### Tuning the uniaxial stress of Co3Ni2Si10 (C2/m) by strain along [001] under uniaxial stress

For Co3Ni2Si10 (C2/m), the strain along [001] under uniaxial stress is varied until the uniaxial stress is -2.907 GPa within 0.600 GPa. All runs use PBEsol in the unnamed code. No settings other than -2, -1, +1 and +2 % are available for runs.

The first run, at +1 %, gives 2.833 GPa. The value so far is too high. Since more stretching needs more tensile stress, the next run uses -1 %, which gives -2.985 GPa.

This is within the tolerance. The search is complete after two runs. Interpolation between the runs puts exactly -2.907 GPa at about -0.97 %.